## Required pressure for a target volume per atom in La2AlFeO6 (Fm-3m)

We need the pressure that brings the volume per atom of La2AlFeO6 (Fm-3m) to 11.08 Å³, within 0.02 Å³. Runs are made with r2SCAN+rVV10 in the unnamed plane-wave code. Runs are possible at 0, 2.5, 5 and 7.5 GPa only.

Run 1 at 0 GPa gives 11.35 Å³. The last result was too high. The next step follows because pressure lowers the volume per atom. It is 2.5 GPa, which gives 11.21 Å³. A linear estimate puts the target near 4.8 GPa. The run at 5 GPa, the nearest available, gives 11.09 Å³. This falls within the tolerance, and the search is done.